Finding a crystal with a target defect formation energy among aluminium vacancies

Among 12 aluminium vacancies, I look for a defect formation energy of 2.1 eV within 0.4 eV. Each candidate is calculated in turn with PBE in VASP 6.6.1. The table gives the outward shift of the neighbours of every candidate, as obtained in earlier calculations.

```
candidate   crystal structure                                                            defect  mean outward shift of neighbours (Å)
Zn2Al3InO8                 Cm                        Al vacancy (site 1 of 3), cell of 27 atoms                                 0.187
Al                        fcc                                      Al vacancy, cell of 26 atoms                                -0.035
LuAl3O6                    Cm                        Al vacancy (site 2 of 3), cell of 29 atoms                                 0.323
AlPt                    P2_13                                      Al vacancy, cell of 31 atoms                                 0.009
Al2GaInN4                 I-4                        Al vacancy (site 1 of 2), cell of 31 atoms                                 0.243
Ti4AlCdC2               P-6m2                                      Al vacancy, cell of 31 atoms                                 0.007
NbAl10W                  P312                        Al vacancy (site 4 of 5), cell of 35 atoms                                -0.021
Al3GaO6                    Cm                        Al vacancy (site 1 of 3), cell of 29 atoms                                 0.163
Al2InP3                  P3m1                        Al vacancy (site 2 of 2), cell of 23 atoms                                 0.064
TiTaNbAl9                Fmm2  Al vacancy (next to 8 Al, 1 Nb, 2 Ta and 1 Ti), cell of 35 atoms                                -0.027
Al2GaInO6                  R3                        Al vacancy (site 1 of 2), cell of 39 atoms                                 0.219
AlGaCu2O4               P-3m1                                      Al vacancy, cell of 31 atoms                                 0.167
```

For aluminium vacancies, earlier results indicate that the defect formation energy is mostly higher where the outward shift of the neighbours is larger. This guides my choice. The Al vacancy in Al3GaO6 is calculated first and gives 11.8 eV. The result exceeds the target. I therefore choose the Al vacancy in Al, whose outward shift of the neighbours is smaller at -0.035 Å, and obtain 0.6 eV. Following a straight line through the last two results, the target should lie near an outward shift of the neighbours of -0.008 Å. The closest remaining candidate, the Al vacancy in NbAl10W at -0.021 Å, gives 2.3 eV. This crystal is the one sought, as its value is close enough to 2.1 eV to meet the tolerance.